Here is a search problem. For GaAs (zinc blende), at which strain along [001] under uniaxial stress does the isotopically pure lattice thermal conductivity at 300 K come to 35.4 W/(m K) within 0.1 W/(m K)? The runs use PBEsol in GPAW. Keep in mind that results can be obtained for -1.5, 0, +1.5 and +3 % only, so those are the settings we can check.

As a starting point we take 0 %, which gives 37.5 W/(m K). Too high so far. To see which way the value moves, we make a second run at +3 %, which gives 35.4 W/(m K). This is within the tolerance, so the search ends here.